Identifying a crystal with the required band gap among crystals that contain indium

The aim is to identify which of 12 crystals that contain indium has a band gap of 1.720 eV, within 0.090 eV. The band gap is calculated for one candidate at a time, using SCAN in GPAW 26.7.0. All calculations were performed on structures that had been relaxed beforehand with PBEsol.

For all candidates, the mean atomic mass is available in advance. The values are as follows.

| candidate | mean atomic mass (u) |
|---|---|
| Ga2InP3 (Imm2) | 57.86 |
| YInN2 (P3m1) | 57.94 |
| Ga2InAs3 (Imm2) | 79.84 |
| Al2GaIn3As3P3 (Cm) | 65.49 |
| MgInAg2 (Heusler) | 88.72 |
| InAs (rock salt) | 94.87 |
| Ga3In5Se8 (C2) | 88.44 |
| YInAu2 (Heusler) | 149.42 |
| InAlN2 (Pm) | 42.45 |
| LuInPd2 (Heusler) | 125.66 |
| Na2Li2VInO6 (Cm) | 26.80 |
| AlInCu2O4 (P2/m) | 41.61 |

Earlier results for crystals that contain indium show that those with a higher mean atomic mass mostly have a smaller band gap. This relation is used to guide the choice of candidates.

1. For YInAu2, the first crystal considered, the calculation gives 0.000 eV.
2. Being below the target, this result points to a crystal with a lower mean atomic mass. Ga3In5Se8, whose mean atomic mass is 88.44 u, gives 0.674 eV.
3. This is too low, so a crystal with a lower mean atomic mass is chosen next: InAlN2, with a mean atomic mass of 42.45 u. It gives 2.172 eV.
4. A straight line through the last two results places the target at a mean atomic mass of about 56.33 u. Of the remaining candidates, Ga2InP3 comes closest, at 57.86 u, and gives 1.728 eV.

The value agrees with the target of 1.720 eV within the tolerance, so this crystal is the one being looked for.